This section looks for the share of C replaced by Ge that brings the mean nearest-neighbour distance of SiC (zinc blende) to 2.0778 Å within 0.0300 Å. Each run is an OFR2 calculation in VASP 6.6.1. You can pick from 0, 25, 50, 75 and 100 %, and no other settings are possible for the runs.

The first run, at 100 %, gives 2.3937 Å. The first run used the setting at one end of the range, and its result was already too high. That leaves only the settings on one side, so the next run uses 50 %, which gives 2.0751 Å.

That is close enough to 2.0778 Å, and the search ends after two runs. Between the runs, an interpolation puts exactly 2.0778 Å at roughly 50.4 %.